Which of 11 crystals of four elements has a Debye temperature of 457 K, within 10 K? The Debye temperature is calculated with PET-OMAD-S in UPET 0.3.1, one candidate at a time.

The volume per atom of every candidate is known from previous calculations and is tabulated as follows.

```
candidate            volume per atom (Å³)
Sc3SbTe5Se (Cm)                    28.678
Ta3NbSiC3 (Immm)                   12.386
Cs2Au2Br3Cl3 (Fmm2)                30.940
CsCaIBr2 (P4/mmm)                  38.817
CdHgAs2P2 (C2)                     23.355
AlGa2In3Sb6 (C222)                 31.585
Zr2AlRh4Bi (R-3m)                  16.725
Al4Sb2AsP (Pmm2)                   25.140
Ti2MoCN2 (P3m1)                     9.641
Ga4SbAs2P (Cm)                     23.353
Na4TlBrCl4 (R-3m)                  24.630
```

Within crystals of four elements, earlier data show that crystals with a larger volume per atom mostly have a lower Debye temperature. This is used to direct the search.

The first candidate is Ga4SbAs2P, whose Debye temperature comes out as 305 K. As the value is below the target, Zr2AlRh4Bi is tried next, having a smaller volume per atom (16.725 Å³). It yields 237 K. With Zr2AlRh4Bi, the value moved the wrong way, despite the guide. The volume per atom does not account for everything, and further candidates are calculated. As the value is below the target, Ti2MoCN2 is tried next, having a smaller volume per atom (9.641 Å³). It yields 718 K. Drawing a straight line through the two latest results gives a volume per atom of about 13.485 Å³. Ta3NbSiC3, with 12.386 Å³, is closest among those left and yields 461 K. This crystal is the one sought, and the search ends here.